The question is at which pressure the mean nearest-neighbour distance of TiAl3CuPt (Amm2) reaches 2.646 Å, within 0.002 Å. Calculations with PBEsol in SIESTA 5.4.2 answer it. The permitted settings are 0, 1.5, 3 and 6 GPa. Runs at other settings are not possible.

The first run, at 0 GPa, gives 2.681 Å.

The value so far is too high. It is known that pressure usually brings the atoms closer together. The next setting is chosen on the side this points to. That setting is 3 GPa. It gives 2.663 Å.

A straight line through the last two runs reaches the target at about 5.8 GPa. The nearest available setting is 6 GPa. It gives 2.647 Å.

The result matches the target of 2.646 Å within the tolerance. The search stops after three runs.